Ba2ZrTiO6 (P4/mmm): the biaxial strain in the (110) plane is sought at which the volume per atom equals 13.69 Å³ within 0.01 Å³. Runs use rigid-ion Morse in LAMMPS 22 Jul 2025. Runs are available only at -1.5, -1, -0.5 and 0 %.

Starting at 0 %, the calculation gives 13.77 Å³. Current result: too high. Because stretching a crystal usually gives it more volume, the search moves to -1 %. Result: 13.61 Å³. The last two runs, joined by a straight line, put the target near -0.50 %. The run at -0.5 %, the closest setting available, gives 13.69 Å³. The target was 13.69 Å³. This result is within tolerance, and the search stops here.

Runs, in order of execution:

| strain (%) | volume per atom (Å³) |
|---|---|
| 0 | 13.77 |
| -1 | 13.61 |
| -0.5 | 13.69 |